# Selecting from crystals of two elements by volume per atom

The question is which of 15 crystals of two elements reaches a volume per atom of 18.476 Å³, with a tolerance of 0.400 Å³. Candidates are calculated individually with SCAN in VASP.

Each candidate's mean atomic mass is known beforehand and is given in the table below.

```
candidate,mean atomic mass (u)
IrRu (P-3m1),146.6
CaPd2 (cubic Laves),84.3
InN (rock salt),64.4
SnSb (CsCl type),120.2
TiO2 (I4_1/amd),26.6
HfO2 (rutile),70.2
CoCu2 (fluorite),62.0
TaNi (P4/nmm),119.8
NiC (Cmcm),35.4
ZrV2 (cubic Laves),64.4
PdS (P4_2/mmc),69.2
MoO2 (rutile),42.6
HfSi2 (fluorite),78.2
TiC (rock salt),29.9
Cr3Si (Pm-3n),46.0
```

For crystals of two elements, earlier results link a higher mean atomic mass with a larger volume per atom in most cases. Candidates are picked on that basis.

The first calculation, for TiC, yields a volume per atom of 10.101 Å³.

Since the value is below the target, a crystal with a higher mean atomic mass is chosen next. This is CaPd2 (84.3 u), which gives 18.545 Å³.

This crystal is the one that was looked for, and the search ends here.